**Determination of the thickness of a film with (10-11) faces that gives LaAu2 (P6/mmm) the required density of states near the Fermi level**

The aim is to find the thickness of a film with (10-11) faces at which the density of states near the Fermi level of LaAu2 (P6/mmm) reaches 0.641 states/eV per atom, within 0.009 states/eV per atom. This is determined by calculations with PBEsol in VASP 6.6.1. Calculations are available only at the following settings: 5.4, 8.1, 10.8 and 13.5 Å.

Starting at 10.8 Å, the value obtained is 0.790 states/eV per atom. Being above the target, this result calls for a second run to show the direction of change. At 13.5 Å, the value is 0.825 states/eV per atom. The previous step increased the distance to the target, so the search continues on the other side at 8.1 Å, with the result 0.755 states/eV per atom. Moving in the same direction as before, the next run is made at 5.4 Å. It gives 0.636 states/eV per atom. This is sufficiently close to 0.641 states/eV per atom, and the search concludes at this point.